Which of these 15 crystals that contain tellurium has an effective hole mass of 0.17 mₑ, within 0.02 mₑ? To find out, I calculate the effective hole mass for one candidate at a time with PBEsol in VASP 6.6.1.

Here is the band gap of each candidate, as known from earlier calculations:

```
candidate      structure  band gap (eV)
SnTeO4              Cmmm           0.58
CdPbTeS             P3m1           0.62
MgZnCd2Te2S2          P1           1.20
Ge6Te5S               P1           0.43
ZnCd3TeS3            R3m           0.72
Li3TaTe2Se2         Cmm2           1.97
GaCd2AgTe4         I-42m           0.44
Zn3CdTeSeS2           Cm           0.39
BeCd4Te3Se2         Imm2           0.66
NaInTeS       I2_12_12_1           1.56
Mg2ZnHgTe4            Cm           0.88
LaInTeSe             R3m           0.51
Zn2TeSe             P3m1           0.47
MgZnTe2            P-4m2           1.53
Na2Zn3Te4          P-43m           0.92
```

For crystals that contain tellurium, earlier results suggest that the band gap and the effective hole mass mostly rise together: a larger band gap tends to mean a larger effective hole mass. I chose the candidates with this in mind.

First came CdPbTeS. Its effective hole mass came out at 0.39 mₑ.

The result lies above the target. The next candidate was Ge6Te5S, with a smaller band gap of 0.43 eV, and it gave 0.16 mₑ.

With 0.16 mₑ, Ge6Te5S meets the target of 0.17 mₑ. In all, this took two runs.